# Screening crystals of space group R-3m by mean nearest-neighbour distance

Among 13 crystals of space group R-3m, we want the one that reaches a mean nearest-neighbour distance of 3.0208 Å, within 0.0400 Å. We compute the mean nearest-neighbour distance with r2SCAN in the unnamed code, one crystal after another. The table gives the mean atomic mass of each candidate, which we know from the start:

```json
[
  {"candidate": "ScAlN2", "mean atomic mass (u)": 25},
  {"candidate": "BaMnF6", "mean atomic mass (u)": 38},
  {"candidate": "InCu", "mean atomic mass (u)": 89},
  {"candidate": "Hf4VC5", "mean atomic mass (u)": 82},
  {"candidate": "CdHgC2N4", "mean atomic mass (u)": 49},
  {"candidate": "CdGeN2", "mean atomic mass (u)": 53},
  {"candidate": "InSb", "mean atomic mass (u)": 118},
  {"candidate": "NaCrS2", "mean atomic mass (u)": 35},
  {"candidate": "CoNiSe2", "mean atomic mass (u)": 69},
  {"candidate": "TiTa", "mean atomic mass (u)": 114},
  {"candidate": "Y2CO", "mean atomic mass (u)": 51},
  {"candidate": "Zr4WSi5", "mean atomic mass (u)": 69},
  {"candidate": "Pt4GeS5", "mean atomic mass (u)": 101}
]
```

We lean on a trend from earlier results. In crystals of space group R-3m, the ones with a higher mean atomic mass mostly show a larger mean nearest-neighbour distance, and that tells us where to look. We try NaCrS2 first and find 2.5346 Å. Since we're below the target, we try CoNiSe2, with its higher mean atomic mass of 69 u. It gives 2.2770 Å. For CoNiSe2, the value drifts away from the target, which tells us mean atomic mass is not the only thing that counts. We carry on with the search. Since we're below the target, we try InSb, with its higher mean atomic mass of 118 u. It gives 3.0438 Å. That is the one we want, so we stop the search after three runs.